The question is at what pressure the band gap of Rb2TaNbO6 (Pmm2) equals 1.96 eV, give or take 0.01 eV. Each run is a PBEsol calculation in GPAW 26.7.0. Keep in mind that runs are restricted to 0, 5, 10 and 20 GPa.

Run one is at 0 GPa and yields 2.15 eV. We started at the end of the range, and the result came out too high. That leaves settings on one side only. Next is 5 GPa, which gives 1.96 eV. The search ends at 5 GPa, where 1.96 eV is close enough to 1.96 eV.